I looked for a shear modulus of 22.4 GPa, within 2.0 GPa, among 10 crystals that contain cadmium. Each candidate was calculated in turn, using PBE in SIESTA 5.4.2.

Earlier calculations give the volume per atom for each candidate:

```
candidate	volume per atom (Å³)
MgZn2CdS4 (P3m1)	22.68
ZnCdO2 (R-3m)	11.66
ZnCdO2 (P4/mmm)	12.07
GaInCdSe4 (I-4)	28.53
Ca4Li2CdAg (R-3m)	27.87
ZnCdSeS (Pmm2)	25.04
In2Cd (antifluorite)	28.47
CdGeN2 (P3m1)	14.28
CdPtCl6 (R-3)	23.06
CdZnS2 (Pmc2_1)	22.75
```

The choice follows a trend seen for crystals that contain cadmium: where the volume per atom is larger, the shear modulus is mostly lower.

The first run was for Ca4Li2CdAg. It gave a shear modulus of 14.1 GPa.

Too low. Next was ZnCdSeS, with a smaller volume per atom of 25.04 Å³. The result was 22.0 GPa.

This one fits, so I stopped here.